### Picking a crystal by its work function from films that contain copper

Which of 11 films that contain copper has a work function of 4.314 eV, within 0.080 eV? We calculate the work function for one candidate at a time, with r2SCAN in the unnamed plane-wave code. Here is the mean nearest-neighbour distance of each candidate, as found in earlier calculations.

```
candidate      crystal structure                     film  mean nearest-neighbour distance (Å)
Ni2Cu7(10-10)              P-31m                    7.5 Å                                2.420
Cu3SbTe4(100)              I-42m                    6.0 Å                                2.594
ScHfCu2(110)              P4/mmm                    6.8 Å                                2.690
GaCuO2(10-10)               R-3m                    6.0 Å                                1.830
CuAu3(311)            Cu3Au type                    3.6 Å                                2.660
Al2InCu3(100)                  –  11 Å, In at the surface                                2.548
ScInCu(11-20)           P6_3/mmc                    6.7 Å                                2.711
Cu2AgSn(001)                Cmcm                   11.0 Å                                2.685
Cu5Ir(100)                  C2/m                   12.5 Å                                2.528
Cu2PS4(101)                I-42m                   13.8 Å                                2.105
YCu(110)               CsCl type                    9.7 Å                                2.824
```

Earlier results for films that contain copper show that those with a larger mean nearest-neighbour distance mostly have a smaller work function. We use this to guide the choice.

The calculation for Cu2AgSn(001), the first candidate, gives 4.497 eV.

The result is above the target, so we move to a larger mean nearest-neighbour distance. The crystal ScInCu(11-20), at 2.711 Å, gives 4.298 eV.

So this is the crystal we wanted, found after two runs.